The search covers 10 films that contain phosphorus. Target: an ionisation energy of 5.29 eV, tolerance 0.02 eV. Each candidate is calculated separately with PBEsol in Quantum ESPRESSO.

Band gap for each candidate, from earlier calculations:

```
candidate	crystal structure	film	band gap (eV)
AlGaAsP(010)	Pmc2_1	13.6 Å	0.96
In5As4P(100)	I-4m2	6.4 Å	0.36
AlGa3As3P(11-20)	R3m	9.9 Å	0.71
In3AsPN(11-20)	P3m1	6.0 Å	0.49
Al4InAs3P2(11-20)	R3m	6.0 Å	0.34
In2SbP(110)	–	9 Å, P at the surface	0.51
Al2In2As3P(010)	Cm	4.1 Å	1.72
Al3Ga2As4P(100)	I-4m2	4.0 Å	1.68
Ga5As2P3(100)	C2	8.7 Å	0.90
Ga4InAs2P3(11-20)	R3m	4.0 Å	1.66
```

Among films that contain phosphorus, band gap and ionisation energy mostly rise together in earlier results: a larger band gap goes with a higher ionisation energy. The search uses this.

1. The search starts with In5As4P(100), which gives 4.94 eV.
2. The last value is too low. Moving to a larger band gap, the next candidate is AlGaAsP(010), with 0.96 eV. It gives 5.16 eV.
3. The result is below the target, so the next candidate has a larger band gap: Ga4InAs2P3(11-20), at 1.66 eV. It gives 5.41 eV.

The band gap window set by the results and the search rule, 0.96 eV to 1.66 eV, contains no untried candidate, so the search ends without a match. The closest result was for Ga4InAs2P3(11-20), which gave 5.41 eV.